This memo covers a search through 12 sulfur-doped crystals that contain phosphorus for a substitution energy of -0.689 eV, with a tolerance of 0.060 eV. I run r2SCAN calculations in the unnamed plane-wave code on one candidate at a time.

The table below lists the distance to the site's neighbours of each candidate from earlier calculations.

| candidate | crystal structure | defect | mean distance to neighbours (Å) |
|---|---|---|---|
| Al5In2As4P3 | R3m | S-doped, cell of 42 atoms | 2.525 |
| Nb2AsP | Imm2 | S-doped, cell of 36 atoms | 2.570 |
| Al3CuP2Se2 | P-4m2 | S-doped, cell of 32 atoms | 2.434 |
| TaWMoP3 | P3m1 | S-doped, cell of 24 atoms | 2.497 |
| TiZn3AgP4 | P-43m | S-doped, cell of 36 atoms | 2.525 |
| TaNbMo4P6 | Cm | S-doped, cell of 24 atoms | 2.486 |
| Zn2Si2As3P | C2 | S-doped, cell of 32 atoms | 2.406 |
| Al4SbP3 | Cm | S-doped, cell of 32 atoms | 2.437 |
| AlGa3P2N2 | Cm | S-doped, cell of 32 atoms | 2.395 |
| AlIn5Sb2P4 | P3m1 | S-doped, cell of 36 atoms | 2.623 |
| Ba2MgP2 | Ibam | S-doped, cell of 30 atoms | 2.619 |
| Ga4Sb2AsP | Pm | S-doped, cell of 32 atoms | 2.496 |

Earlier results for sulfur-doped crystals that contain phosphorus show that those with a larger distance to the site's neighbours mostly have a lower substitution energy. This relation guides the choice among the candidates.

For S-doped Al5In2As4P3, the first candidate, I get 0.552 eV.

The value lies above the target, which points to a larger distance to the site's neighbours. The next candidate is S-doped AlIn5Sb2P4, with 2.623 Å, and it yields -0.686 eV.

That matches the target of -0.689 eV, and the search ends after two runs.